### Finding the biaxial strain in its plane at which TaS2 (single layer) reaches a target minimum optical phonon frequency

The question is at which biaxial strain in its plane the minimum optical phonon frequency of TaS2 (single layer) reaches 215 cm⁻¹, within 1 cm⁻¹. We answer it with PBEsol calculations in VASP 6.6.1. The available runs are at -2.4, -1.2, 0, +1.2 and +2.4 % only.

The first calculation is at 0 %, and it gives 226 cm⁻¹. This is above the target, and one run is not enough to know which way to move. At -2.4 % the result is 236 cm⁻¹. Fit a straight line to the last two results and the target lands at roughly +2.6 %. At +2.4 %, the nearest setting, we get 215 cm⁻¹. That is inside the tolerance. No further runs are needed.